The biaxial strain in its plane is sought at which the mean nearest-neighbour distance of WTeSe (single layer) comes to 2.6340 Å (tolerance 0.0020 Å). Method: MACE-MPA-0 in MACE. Runs can be made at 0, +1.5, +3 and +4.5 % only.

First, at 0 %, the result is 2.6233 Å.

Value too low. Since stretching a crystal usually moves its atoms apart, next: +1.5 %, giving 2.6334 Å. The target of 2.6340 Å is met within the tolerance, and the search stops here.